The question is at which share of Ge replaced by Si the maximum atomic spin moment of Co3NiGe2 (Pm) reaches 0.44 μB, within 0.02 μB. It is answered by PBEsol calculations in VASP 6.6.1. The runs are restricted to 0, 25, 50, 75 and 100 %.

A first run at 0 % gives 0.66 μB. Too high a value was returned by the first run, made at an extreme setting. This left settings on a single side, of which 25 % was taken next. It gave 0.62 μB. Since the last step was in the right direction but too small, 75 % is calculated next, yielding 0.48 μB. Linear estimation from the last two runs points to about 89 %, so 100 % is used as the nearest setting. This yields 0.39 μB. The search ends without a setting inside the tolerance. Of the two neighbouring settings 75 % and 100 %, whose results enclose the target of 0.44 μB, the closer one is 75 %, at 0.48 μB. Linear interpolation between them places 0.44 μB at about 86 %.